## On the pressure required for a given density of Ti3V2N5 (R-3m)

For Ti3V2N5 (R-3m), the pressure is sought at which the density comes to 5.88 g/cm³, within 0.02 g/cm³. Each run is a calculation with r2SCAN in VASP. The set of settings at which calculations were possible is limited to 0, 5, 10, 15 and 20 GPa.

At 0 GPa, the initial run yields 5.72 g/cm³. The value obtained so far is too low. Since pressure raises the density, the next run uses 10 GPa, which gives 5.89 g/cm³. The result is therefore within the tolerance, and the search concludes. The runs, when interpolated, suggest that the value would equal 5.88 g/cm³ exactly at about 9.41 GPa.